## Matching a target Debye temperature within crystals that contain nickel

The question is which of 12 crystals that contain nickel reaches a Debye temperature of 393 K, within 8 K. Each candidate is calculated in turn, with SevenNet-0 in SevenNet.

Each candidate's mean atomic mass is already available:

| candidate | mean atomic mass (u) |
|---|---|
| MnCoNiPt (Pmm2) | 92 |
| Mg2Ni3N (R-3m) | 40 |
| NiCu3Pt2 (Cm) | 107 |
| SrZrNi2Sb2 (R3m) | 90 |
| Ni3Ag2PdSn2 (Pm) | 92 |
| Fe2NiPt (P3m1) | 91 |
| NiB (CsCl type) | 35 |
| BeAl2Ni3 (P-3m1) | 40 |
| NiAg2Pt (P3m1) | 117 |
| TiNi2Sb (P6_3/mmc) | 72 |
| Fe5Ni2Pt3 (P4/mmm) | 98 |
| NiIrSi2 (Pmm2) | 77 |

Guide for the search: in earlier results for crystals that contain nickel, the Debye temperature is mostly lower where the mean atomic mass is higher.

1. NiCu3Pt2 is calculated first. The Debye temperature is 288 K.
2. Too low. So the next candidate has a lower mean atomic mass. This is TiNi2Sb, at 72 u. Result: 200 K.
3. This step went away from the target, although the rule of thumb said otherwise. So the mean atomic mass does not explain everything. TiNi2Sb is set aside, and the search continues. To bring the value up, we go to a lower mean atomic mass. The candidate NiB, at 35 u, gives 398 K.

The result is within the tolerance. This crystal is the answer. The search took three runs.